**Finding the thickness of a film with (100) faces that gives K2PtH4 (I4/mmm) the band gap we want**

At which thickness of a film with (100) faces does K2PtH4 (I4/mmm) reach a band gap of 2.943 eV, within 0.030 eV? We answer that by running LDA calculations in SIESTA 5.4.2. Before any of this, the crystal structures were relaxed using PBEsol. The runs are limited to 5.7, 8.5, 11.4 and 14.2 Å, with nothing in between.

The first run, at 14.2 Å, gives 2.278 eV. Here the first run already used the outermost setting and landed too low. With only one side left to try, we take 11.4 Å, and the result is 2.377 eV.

We're getting closer, but we need to go further. At 5.7 Å we get 2.951 eV. That lands inside the tolerance around the target of 2.943 eV, so we stop.